Which strain along [0001] under uniaxial stress gives ZnBeS2 (R3m) a minimum direct gap of 3.155 eV, within 0.007 eV? Runs with PBEsol in VASP settle it. You can run the calculation at 0, +0.5, +1 and +1.5 %, but at no other setting.

The run at 0 % comes first and returns 3.203 eV. Since the first run, at an extreme setting, came out too high, the search can only move in one direction. +0.5 % is next and yields 3.160 eV. That meets the target 3.155 eV within the tolerance. Search complete after two runs.